Calculations with r2SCAN, performed in the unnamed plane-wave code, are used to locate the isotropic strain at which ZnSe (zinc blende) has a volume per atom of 22.4 Å³, within 0.1 Å³. Calculations are available only at the following settings: -3, -2.5, -2, -1.5, -1, -0.5 and 0 %.

A first calculation at -2 % yields 21.4 Å³.

It is well established that a stretched lattice has more volume per atom. As the current result was too low, the setting -1 % was the sensible next choice, and it returned 22.1 Å³.

Drawing a straight line through the last two points places the target near -0.57 %. The run is made at -0.5 %, the nearest possible setting, and returns 22.4 Å³.

The result falls within the tolerance, which concludes the search.